### Which pressure gives Zr2I3Br3 (Pm) the wanted volume per atom

Problem: at which pressure does the volume per atom of Zr2I3Br3 (Pm) reach 31.69 Å³, within 0.10 Å³? I answer this with PET-OMat-S+D3(BJ) calculations in UPET. Only the following settings can be computed: 0, 0.5, 1 and 1.5 GPa.

Starting at 0 GPa, I get 33.57 Å³.

With the value too high, I use the fact that pressure lowers the volume per atom and pick 1 GPa next. This gives 31.66 Å³.

This is within the tolerance, so the search ends here after two runs.

If I interpolate between the runs, the value 31.69 Å³ falls at about 0.984 GPa.